# Matching a target ionisation energy within films that contain bismuth

Which of 12 films that contain bismuth has an ionisation energy of 5.3 eV, within 0.2 eV? I calculate the ionisation energy with PBEsol in Quantum ESPRESSO, one candidate at a time.

From earlier calculations I already have the band gap for every candidate:

```json
[
  {"candidate": "Al4Ga2Bi3Sb3(11-20)", "crystal structure": "–", "film": "9 Å, Bi at the surface", "band gap (eV)": 0.45},
  {"candidate": "NaBiSe2(11-20)", "crystal structure": "R3m", "film": "9.8 Å", "band gap (eV)": 1.33},
  {"candidate": "Ga2InBiSb2(11-20)", "crystal structure": "P3m1", "film": "8.9 Å", "band gap (eV)": 0.43},
  {"candidate": "Bi3SbTe5Se(010)", "crystal structure": "Cm", "film": "4.3 Å", "band gap (eV)": 1.18},
  {"candidate": "CsBiF6(11-20)", "crystal structure": "R-3", "film": "12.0 Å", "band gap (eV)": 3.09},
  {"candidate": "BiS2(001)", "crystal structure": "C2/m", "film": "22.0 Å", "band gap (eV)": 0.98},
  {"candidate": "Bi2TeO2(101)", "crystal structure": "I4/mmm", "film": "11.3 Å", "band gap (eV)": 0.57},
  {"candidate": "BiVO4(001)", "crystal structure": "I4_1/a", "film": "8.7 Å", "band gap (eV)": 2.02},
  {"candidate": "Ge2BiSbTe5(010)", "crystal structure": "Cm", "film": "12.1 Å", "band gap (eV)": 0.50},
  {"candidate": "AgBiO2(010)", "crystal structure": "C2/m", "film": "5.3 Å", "band gap (eV)": 1.31},
  {"candidate": "BiF3(010)", "crystal structure": "Pnma", "film": "7.2 Å", "band gap (eV)": 4.47},
  {"candidate": "TaBiO4(110)", "crystal structure": "I4_1/amd", "film": "10.5 Å", "band gap (eV)": 3.05}
]
```

The choice follows what earlier results show for films that contain bismuth, namely that the ionisation energy tends to rise with the band gap.

For Ga2InBiSb2(11-20), the first candidate, the ionisation energy comes out as 4.4 eV. Below the target. A crystal with a larger band gap comes next, BiS2(001) with 0.98 eV, giving 4.9 eV. A linear estimate from the last two results gives a band gap of roughly 1.42 eV. The closest remaining candidate is NaBiSe2(11-20) (1.33 eV), which yields 5.2 eV. With this crystal the search is complete after three runs.